Objective: find the biaxial strain in the (100) plane at which the volume per atom of ZrS (P4/nmm) reaches 17.91 Å³ within 0.03 Å³. Each run is a PBE calculation in VASP 6.6.1. Runs are available only at the following settings: -1, 0, +1 and +2 %.

The first run is made at 0 % and gives 18.01 Å³. Because stretching a crystal usually gives it more volume, and the value obtained so far is too high, the search moves to -1 %. This run gives 17.84 Å³. Since the target of 17.91 Å³ lies between the results for the adjacent settings -1 % and 0 %, and neither is within the tolerance, the search stops here. Best result: -1 %, with 17.84 Å³. The straight line joining both results crosses the target at roughly -0.6 %.